Control of bulk modulus in Zr (hcp) by pressure

At what pressure does the bulk modulus of Zr (hcp) reach 97.1 GPa, within 0.7 GPa? Calculations with PET-OMAD-S in UPET are used to answer this. Calculations are available only at 0, 1.5, 3 and 4.5 GPa.

The search begins at 0 GPa, with a result of 87.5 GPa. With the extreme setting already giving too low a value, only settings in one direction are left to test. Next is 1.5 GPa, with a result of 92.3 GPa. A straight line through the two latest runs meets the target at roughly 3.0 GPa. The next run is therefore at 3 GPa, the nearest available setting, giving 97.2 GPa. At 3 GPa the value is 97.2 GPa, which meets the target of 97.1 GPa. The search took three runs.